# Finding the biaxial strain in the (0001) plane at which Mn5Si3 (P6_3/mcm) has the desired mean nearest-neighbour distance

Calculations with PET-MAD-S 1.6, run in UPET, are used to find the biaxial strain in the (0001) plane that gives Mn5Si3 (P6_3/mcm) a mean nearest-neighbour distance of 2.275 Å within 0.001 Å. Runs may be made at -1, -0.5, 0, +0.5 and +1 %. No other settings are possible.

The search begins at 0 %, with a result of 2.280 Å. As stretching a crystal usually moves its atoms apart, and the present result is too high, the setting −1 % lies on the appropriate side. Its run gives 2.270 Å.

A straight line through the last two runs reaches the target at about −0.50 %. The nearest setting available is −0.5 %, which gives 2.275 Å. This value meets the tolerance, and no further runs are needed.